This search looks for a crystal among 12 single layers whose electron affinity comes to 1.827 eV, to within 0.100 eV. Each is calculated in turn with PBEsol in CP2K 2026.2. For each candidate, band gap is already known from earlier calculations:

| candidate | band gap (eV) |
|---|---|
| PbO | 2.856 |
| Na2ReBr6 | 1.109 |
| Sb2Se3 | 0.494 |
| AlP | 2.229 |
| ZrHf2SnS8 | 0.880 |
| Na2ReI6 | 0.916 |
| ZrHf2Se3S3 | 0.552 |
| BAs | 0.720 |
| HgBr2 | 2.103 |
| BP | 0.868 |
| BSb | 0.309 |
| AlBN2 | 3.931 |

The choice follows a trend seen before in single layers. A larger band gap there mostly means a smaller electron affinity.

Starting point BSb, result 4.328 eV. Result too high. Next candidate AlP, band gap 2.229 eV, larger than before. Result 3.299 eV. The result is above target, so AlBN2, with a larger band gap of 3.931 eV, is next. It gives 1.502 eV. Result too low. Next candidate PbO, band gap 2.856 eV, smaller than before. Result 1.847 eV. Match found after four runs: this is the crystal that was sought.